To determine which of 14 crystals of three elements has an elastic constant C11 of 231.2 GPa (tolerance 10.0 GPa), successive PET-MAD-S 1.6 calculations were performed in UPET, one candidate at a time. Earlier calculations provide the mean nearest-neighbour distance of each candidate. These are collected in the following table.

```
candidate  structure  mean nearest-neighbour distance (Å)
TaW2N3           R32                                2.195
InAg2Au        P-3m1                                2.894
BeHgS2         P-4m2                                2.254
TaMoC2        P4/mmm                                2.205
TiV2H4        I4_1/a                                1.805
Li6CdCl8       Fm-3m                                2.592
Ta2AlC          R-3m                                2.347
Na6BiSb        P-6m2                                3.126
NaInF4          R-3m                                2.172
VInC2            R3m                                1.951
ZrPdPb2       P4/nmm                                2.951
CaLiGa2        F-43m                                2.906
SrZnAu5        I-4m2                                2.813
GaInP2         P-4m2                                2.425
```

In previous work on crystals of three elements, crystals with a larger mean nearest-neighbour distance were found for the most part to have a lower elastic constant C11. This observation informed the order in which candidates were examined.

SrZnAu5 was calculated first, with an elastic constant C11 of 79.5 GPa.

With the result below the target, the search moved to GaInP2, whose mean nearest-neighbour distance is smaller at 2.425 Å, and obtained 131.3 GPa.

Since the value was too low, NaInF4 was calculated next, its mean nearest-neighbour distance of 2.172 Å being smaller. The result was 125.1 GPa.

NaInF4 did not follow the expected trend and moved the result away from the target. Since the mean nearest-neighbour distance evidently does not account for everything, further candidates were calculated. To raise the value, a candidate with a smaller mean nearest-neighbour distance was selected. TiV2H4, with 1.805 Å, gave 253.2 GPa.

Fitting a straight line to the last two results suggests a mean nearest-neighbour distance of roughly 1.868 Å. VInC2, at 1.951 Å, is the closest of the candidates left and gave 229.5 GPa.

This crystal thus satisfies the target of 231.2 GPa and concludes the search.